To find the biaxial strain in the (0001) plane at which Ge3Sn (P-3m1) has a mean nearest-neighbour distance of 2.4522 Å (within 0.0010 Å), calculations were run with LDA using CP2K. Within this data set, results can only be looked up at -1.6, -0.8, 0, +0.8 and +1.6 %.

At +1.6 %, the first calculation gives 2.4735 Å. So far the value is too high. It is known that stretching a crystal usually moves its atoms apart. This points to +0.8 % as the next setting, and the run there gives 2.4678 Å. A straight line through the last two runs reaches the target at about −1.39 %. The nearest available setting is −1.6 %, which gives 2.4527 Å. That lies close enough to the target of 2.4522 Å, so no further runs are needed.